Calculations with PBE0@PBE in GPAW, one candidate at a time, are used to find which of 13 crystals of space group R-3 has a minimum direct gap of 4.42 eV, within 0.20 eV. The structures were not relaxed with the same method: that step was done earlier with PBEsol. We already know the mean atomic mass of all candidates:

| candidate | mean atomic mass (u) |
|---|---|
| MgGeO3 | 29.0 |
| CsBrF6 | 40.9 |
| SrSnO3 | 50.9 |
| CdSnF6 | 43.1 |
| NaBrF6 | 27.1 |
| MgSiS3 | 29.7 |
| Li8ZrO6 | 16.2 |
| MgSiSe3 | 57.9 |
| Ca3WO6 | 40.0 |
| Ba2SrWO6 | 64.2 |
| MgSiO3 | 20.1 |
| MgSnB2O6 | 26.1 |
| CdPdF6 | 41.6 |

Since earlier results for crystals of space group R-3 show the minimum direct gap mostly falling as the mean atomic mass rises, we choose candidates with this in mind. Our first choice is CsBrF6, which gives 6.10 eV. Too high. We therefore choose MgSiSe3, whose mean atomic mass is higher (57.9 u), and find 2.43 eV. From a straight line through the last two results we estimate a mean atomic mass of 48.7 u. The nearest candidate left is SrSnO3, with 50.9 u, giving 5.57 eV. The last step is to compare the remaining candidates with the range the search now calls for. By the search rule and the results so far, a mean atomic mass between 50.9 u and 57.9 u is needed to reach 4.42 eV. None of the untried candidates has one. With three runs made in total, the search ends, and the closest result belongs to SrSnO3, with 5.57 eV.